### Volume per atom of TaW3 (Ama2) versus strain along [001] under uniaxial stress: search for a target value

The aim is to find the strain along [001] under uniaxial stress at which the volume per atom of TaW3 (Ama2) reaches 17.014 Å³, within 0.006 Å³. Calculations with PET-OMat-S in UPET 0.3.1 are used. Runs can be made at 0, +0.75, +1.5 and +2.25 % and at no other settings.

Starting at 0 %, the result is 16.933 Å³. The current value is too low, and stretching a crystal usually gives it more volume. The search therefore moves to +1.5 %, which yields 17.014 Å³. The result meets the target of 17.014 Å³ within tolerance, so the search stops here, after two runs.